### Screening crystals that contain scandium for a given density

Calculations with PBEsol in GPAW 26.7.0 search 14 crystals that contain scandium for a density of 5.35 g/cm³, within 0.20 g/cm³. One candidate is calculated at a time. The table below gives the known mean atomic mass of every candidate.

```
candidate   structure  mean atomic mass (u)
Sc2TaNbAg4       Pmm2                 99.41
CsScCl4      P4_2/nmc                 53.28
NaScTi2O6      P4/mmm                 25.97
ScInSeS2         P2/m                 60.57
LuScO3           P3m1                 53.58
Sc3Al        P6_3/mmc                 40.46
LuY2ScO6           Cm                 49.37
CsScSe2          R-3m                 83.95
LaSc           P4/mmm                 91.93
ScRh6Te2C2         Pm                 85.60
Sc2AsN           P3m1                 44.71
ScVPt2           Amm2                121.51
LaScB6C6          R3m                 22.91
Sc2TeSeO          R3m                 62.50
```

Earlier results for crystals that contain scandium suggest a rule. A higher mean atomic mass mostly comes with a higher density. Candidates were chosen with this in mind.

The search begins with Sc2TaNbAg4, which gives 9.34 g/cm³. This exceeds the target. ScInSeS2 is chosen next, since its mean atomic mass of 60.57 u is lower. The result is 4.48 g/cm³. The last two results define a straight line. It reaches the target near a mean atomic mass of 67.52 u. Sc2TeSeO, with 62.50 u, is closest. It yields 5.47 g/cm³. This crystal is the one sought. The search needed three runs in total.